For AlGa3P4 (P-43m), we seek the biaxial strain in the (001) plane that yields a strain normal to the plane of 2.3 % to within 0.2 %, by means of PET-MAD-S 1.6 calculations in UPET. Runs are available exclusively at -2.4, -1.2, +1.2 and +2.4 %, and no intermediate settings were examined.

A first run is performed at +2.4 % and gives -2.2 %.

The present value is too low. Because a crystal that is stretched in a plane usually gets thinner across it, the appropriate next setting is -1.2 %, and this yields 1.1 %.

The last two runs, joined by a straight line, indicate a setting of about -2.5 %. The nearest available choice is -2.4 %, returning 2.2 %.

As this matches 2.3 % within the tolerance, the procedure is complete after three runs.